## MoSe2 (P6_3/mmc): the strain along [0001] under uniaxial stress needed for a target band gap

Target: a band gap of 0.648 eV, within 0.008 eV, for MoSe2 (P6_3/mmc). Setting varied: strain along [0001] under uniaxial stress. Method: LDA in Quantum ESPRESSO. All calculations use structures previously relaxed with r2SCAN+D3(BJ). No setting other than -3, -2, -1 and 0 % can be run.

At 0 %, the first run yields 0.793 eV. Starting from an end of the range gave a value that was too high. All remaining settings lie on one side, and -1 % is next. The result is 0.745 eV. A straight line through the two latest results meets the target near -3.0 %, so the next run uses -3 % and gives 0.643 eV. That result meets the target of 0.648 eV within the tolerance. The search stops after three runs.

The table gives every run from this text, in order of execution.

| strain (%) | band gap (eV) |
|---|---|
| 0 | 0.793 |
| -1 | 0.745 |
| -3 | 0.643 |